## Hf3NbC4 (Pm-3m): adjusting pressure to reach a prescribed volume per atom

This search seeks the pressure for which Hf3NbC4 (Pm-3m) has a volume per atom of 11.706 Å³, with a tolerance of 0.060 Å³. Each run is a PBE calculation performed in GPAW. Calculations are available only at the following settings: 0, 4, 8 and 16 GPa.

At 0 GPa, the initial calculation yields 12.230 Å³. The result up to this point is too high. Given that pressure lowers the volume per atom, the setting 4 GPa is examined next. It gives 12.047 Å³. A linear estimate from the last two runs places the target near 11.5 GPa. The closest setting available is 8 GPa, which yields 11.876 Å³. The last step moved in the right direction but not far enough. The next run is therefore made further on, at 16 GPa, and gives 11.569 Å³. The settings 8 GPa and 16 GPa are neighbours, and the target of 11.706 Å³ lies between their results, but neither result is within the tolerance. The closer of the two is 16 GPa, with 11.569 Å³. A linear interpolation between them reaches the target at about 12.4 GPa.